Adjusting pressure to reach a chosen mean nearest-neighbour distance in GaAlN2 (P3m1)

The question was at which pressure the mean nearest-neighbour distance of GaAlN2 (P3m1) came to 1.8893 Å, within 0.0020 Å. This was answered by PBEsol calculations in VASP 6.6.1. Settings available for the runs: 0, 3, 6, 9 and 12 GPa. Nothing in between could be run.

The first run, at 0 GPa, gave 1.9088 Å. So far the result was too high. It is known that pressure usually brings the atoms closer together. On that basis 6 GPa was chosen next. It gave 1.8906 Å. This result was close enough to the target of 1.8893 Å, within the tolerance, and the search was finished.